Screening crystals that contain nitrogen for a chosen band gap

The task is to find which of 9 crystals that contain nitrogen has a band gap of 3.02 eV, within 0.20 eV. The band gap is calculated for one candidate at a time, with HSE06@PBE in GPAW. A prior relaxation with PBEsol provided the structures for these calculations.

The mean atomic mass is known for all candidates. The table lists it.

| candidate | structure | mean atomic mass (u) |
|---|---|---|
| Y2AlBN4 | Pm | 34.0 |
| AlNO4 | I-4 | 17.5 |
| RbC2N3 | Pbcm | 25.3 |
| Ga3InN4 | Pmn2_1 | 47.5 |
| HfSi3Ge2N8 | Cm | 37.1 |
| HfGeSn2N4 | Cm | 68.1 |
| GaAlN2 | P-6m2 | 31.2 |
| Al2Ga3InN6 | R3 | 38.5 |
| ZrHfN2F2 | P-4m2 | 56.0 |

Within crystals that contain nitrogen, the band gap is mostly smaller where the mean atomic mass is higher. This rule from earlier results directs the search. Y2AlBN4 is calculated first. It gives 1.33 eV. Too low a value calls for a lower mean atomic mass. The next candidate is AlNO4, at 17.5 u. The result is 8.02 eV. A straight line through the last two results puts the target at a mean atomic mass of about 29.8 u. Among the remaining candidates, GaAlN2 comes nearest, at 31.2 u. It gives 3.10 eV. The result matches the target of 3.02 eV within the tolerance. The search ends with this crystal.